# Transverse strain of Si2GeSnO8 (C2) versus strain along [100] under uniaxial stress: search for a target value

We search for the strain along [100] under uniaxial stress that brings the transverse strain of Si2GeSnO8 (C2) to -0.20 %, within 0.03 %, using r2SCAN calculations in VASP. Only the settings -1.6, -0.8, +0.8 and +1.6 % are accessible to the calculations.

At +1.6 %, the first run yields -0.28 %. As the value is too low and a crystal that is stretched in one direction usually shrinks across it, the next run uses +0.8 %. The result is -0.15 %. Settings +0.8 % and +1.6 % are neighbours, and their results lie on either side of the target, -0.20 %. Neither is within tolerance, so no setting qualifies. The closest result is -0.15 %, for +0.8 %, and a straight line between the two reaches the target at about +1.11 %.